## A crystal with a set elastic constant C12, sought among crystals of space group P-4m2 that contain platinum

A search is made among 13 crystals of space group P-4m2 that contain platinum for an elastic constant C12 of 179.84 GPa, within 3.00 GPa. One candidate at a time is calculated, with EAM in LAMMPS 22 Jul 2025.

Values of volume per atom from earlier calculations are given for each candidate in the table below.

| candidate | volume per atom (Å³) |
|---|---|
| Fe3Co2Pt7 | 13.2 |
| Fe4Ni7Pt5 | 11.9 |
| Co3Ni3Pt2 | 11.6 |
| FeCo3Ni3Pt | 11.3 |
| Co3Pt3Mo2 | 13.7 |
| Co3Pd3PtW | 13.7 |
| Cu7Ag2Pt3 | 13.0 |
| Fe3Pd3Pt2 | 13.4 |
| FeCo3Pt4 | 12.9 |
| FeCo2Ni4Pt | 11.3 |
| Fe2Ni3Pt3 | 12.2 |
| Fe2Co3Pt3 | 12.4 |
| TiFeNi3Pt3 | 12.9 |

The choice was guided by earlier results for crystals of space group P-4m2 that contain platinum: where the volume per atom is larger, the elastic constant C12 is mostly higher as well.

1. The search starts with Fe3Co2Pt7, for which an elastic constant C12 of 215.54 GPa is obtained.
2. Above target, so the next candidate has a smaller volume per atom: Fe2Ni3Pt3 at 12.2 Å³, giving 178.39 GPa.

This crystal meets the target. The search was completed in two runs.